Tuning the lattice parameter a of B6P (R-3m) by pressure

The question is: what pressure brings the lattice parameter a of B6P (R-3m) to 6.048 Å, to within 0.003 Å? The calculations use MACE-MPA-0 in MACE 0.3.16. The available settings are 0, 1.5, 3 and 4.5 GPa. Values between them cannot be run.

We start at 3 GPa. The result is 6.040 Å. At this point the result is too low. It is known that pressure usually shortens the lattice parameters. Applying this, the next setting is 0 GPa, and the run gives 6.074 Å. Since the target falls between the values at 0 GPa and 3 GPa, we try 1.5 GPa, between these two settings. The result is 6.057 Å. The search ends without a match. The target of 6.048 Å lies between the results for the neighbouring settings 1.5 GPa and 3 GPa, but neither result is within the tolerance. The closer of the two is 3 GPa, with 6.040 Å. A straight line between the two results reaches the target at about 2.3 GPa.